Matching a target mean nearest-neighbour distance among crystals that contain fluorine

Which of 12 crystals that contain fluorine had a mean nearest-neighbour distance of 2.2168 Å, to within 0.0300 Å, was determined by calculating one candidate at a time with PET-MAD-S 1.6+D3(BJ) in UPET. The mean atomic mass was already known for every candidate, as listed below.

| candidate | structure | mean atomic mass (u) |
|---|---|---|
| RbAgB2F8 | Amm2 | 31 |
| GaAuF4 | Cmmm | 57 |
| SbF5 | P6_3/mmc | 36 |
| HfGaP2F | P-6m2 | 66 |
| Ti3Br4Cl2F6 | C2/m | 43 |
| AuAsF4 | Cmmm | 58 |
| Rb5PF2 | P4/mmm | 62 |
| Rb2BaZnF6 | P4/mmm | 49 |
| Ca2MgCdF8 | Pmm2 | 31 |
| BiF3 | P6_3/mmc | 66 |
| SrBiS2F | P4/nmm | 76 |
| CaLiAlF6 | P312 | 21 |

Since earlier results for crystals that contain fluorine had mostly paired a higher mean atomic mass with a larger mean nearest-neighbour distance, this relation was used to pick the next candidate. Calculation began with HfGaP2F, whose mean nearest-neighbour distance came out at 2.2753 Å. A result that high called for a lower mean atomic mass. The next candidate, Rb5PF2, with a mean atomic mass of 62 u, gave 2.8335 Å. With Rb5PF2, the result went the wrong way despite the rule of thumb, which showed that the mean atomic mass alone did not settle the matter. The search was continued. Since the value was above the target, the search moved to a lower mean atomic mass with Ca2MgCdF8, at 31 u, which gave 2.2234 Å. After three runs, Ca2MgCdF8 was found to meet the target of 2.2168 Å, with 2.2234 Å.